### Finding the strain along [010] under uniaxial stress that gives SrZrO3 (Pnma) a desired volume per atom

To find out which strain along [010] under uniaxial stress gives SrZrO3 (Pnma) a volume per atom of 13.74 Å³, within 0.02 Å³, we carry out a series of r2SCAN calculations in VASP. Calculations are available only at the following settings: -3, -2, -1 and 0 %.

A first calculation at -3 % yields 13.71 Å³. With the result too low, we can rely on a simple physical fact: stretching a crystal usually gives it more volume. The setting that this suggests next is -1 %, and it gives 13.86 Å³. The target lies between the results at -3 % and -1 %, so we try -2 %, which lies between them. It gives 13.79 Å³. The two neighbouring settings -3 % and -2 % bracket the target of 13.74 Å³, and neither comes within the tolerance. The nearer result belongs to -3 % and equals 13.71 Å³. Drawing a straight line between the two results suggests that the target would be reached at about -2.6 %.

It is useful to see these runs side by side, so the table below repeats each of them in the order in which it was made.

```
strain (%)  volume per atom (Å³)
-3                         13.71
-1                         13.86
-2                         13.79
```